Screening crystals of space group R-3m for a prescribed effective electron mass

Which of the 13 crystals of space group R-3m has an effective electron mass of 0.290 mₑ? A result within 0.010 mₑ is accepted, and the effective electron mass is obtained for each candidate separately from PBE+D3(BJ) calculations in CP2K. The following values of the band gap are available from earlier calculations.

```
candidate,band gap (eV)
Ca2PI,1.534
CsCuF2,0.475
LiAsO2,1.082
Sr2TeO,0.937
RbKSn2O3,1.008
RbLaS2,2.439
RbIF2,2.404
AlP,0.681
Sr2NF,1.569
K4AsF,0.421
CsBiO2,0.635
MgAl2S4,1.995
RbBiO2,0.725
```

Among crystals of space group R-3m, a larger band gap has mostly been found to go with a larger effective electron mass. The choice of candidates is guided accordingly.

The first candidate chosen is MgAl2S4. Its effective electron mass is calculated as 0.463 mₑ. The value lies above the target. A candidate with a smaller band gap is therefore needed, and Ca2PI, with 1.534 eV, is calculated, giving 0.431 mₑ. This is too high, so a crystal with a smaller band gap is taken next: LiAsO2, whose band gap is 1.082 eV. It gives 0.391 mₑ. Since the result exceeds the target, the next candidate should have a smaller band gap. RbKSn2O3 is chosen (1.008 eV), and 0.286 mₑ is obtained. The crystal sought has thus been found, after four runs.